## Target in-plane stress for MgZn5O6 (R3): search over biaxial strain in the (10-10) plane

This search targets an in-plane stress of −2.123 GPa, within 0.400 GPa, for MgZn5O6 (R3), varying the biaxial strain in the (10-10) plane. All runs use rigid-ion Morse in LAMMPS. Runs can be performed at -3, -1.5, +1.5 and +3 %, and at no other setting.

A first calculation at +3 % gives 5.366 GPa.

It is known that more stretching needs more tensile stress. As the value was too high, the search moved to +1.5 %, and the result was 2.481 GPa.

From a straight line through the two latest runs, the target lies at about −0.9 %. The nearest setting available is −1.5 %. It gives −1.906 GPa.

This lies within the tolerance of the target value, and the search ends here.